# Setting the density of LiTaS2 (P6_3/mmc) through the pressure

Using r2SCAN in the unnamed code, I looked for the pressure that brings the density of LiTaS2 (P6_3/mmc) to 6.62 g/cm³, to within 0.03 g/cm³. I should say that runs are possible at -2, -1, 0, 0.9, 2.1, 4.5, 9, 15, 22.5 and 30 GPa and at nothing in between.

The first run was at 0 GPa, with a result of 6.67 g/cm³. Up to now the value is too high. It is known that pressure raises the density. Following that, the search moves on to -2 GPa, where the result is 6.52 g/cm³. Going by a straight line through the last two points, the target should be reached near -0.67 GPa. The nearest available setting, -1 GPa, gave 6.60 g/cm³. That meets the target within the tolerance, so there was no need to go further. In all, the search used three runs.